The target is a density of states near the Fermi level of 0.533 states/eV per atom, within 0.008 states/eV per atom, and the candidates are 8 films with (11-20) faces that contain lead. Calculations with PBEsol in VASP are run for one candidate after another.

The table below lists the mean nearest-neighbour distance of each candidate, taken from earlier calculations.

```
candidate            crystal structure                     film  mean nearest-neighbour distance (Å)
GePb2C(11-20)                      R3m                    6.1 Å                                 2.19
CdPb(11-20)                       R-3m                   10.1 Å                                 3.05
Sr5Si5Ge3Pb2(11-20)                  –  11 Å, Pb at the surface                                 2.72
Mg3Pb2Bi5(11-20)                     –   9 Å, Pb at the surface                                 3.14
SiGePbC(11-20)                    P3m1                    5.7 Å                                 2.07
GeSn2Pb(11-20)                    P3m1                    6.7 Å                                 2.75
SiGe2Pb(11-20)                    P3m1                    6.3 Å                                 2.50
ZnPbPN(11-20)                     P3m1                    7.5 Å                                 2.11
```

Earlier results for films with (11-20) faces that contain lead show that those with a larger mean nearest-neighbour distance mostly have a higher density of states near the Fermi level. The next candidate is chosen with this in mind.

The first candidate is Sr5Si5Ge3Pb2(11-20), with a calculated density of states near the Fermi level of 0.432 states/eV per atom.

To bring the value up, the next candidate should have a larger mean nearest-neighbour distance. The choice is CdPb(11-20), at 3.05 Å, which gives 0.529 states/eV per atom.

The target of 0.533 states/eV per atom is met by CdPb(11-20), with a calculated value of 0.529 states/eV per atom.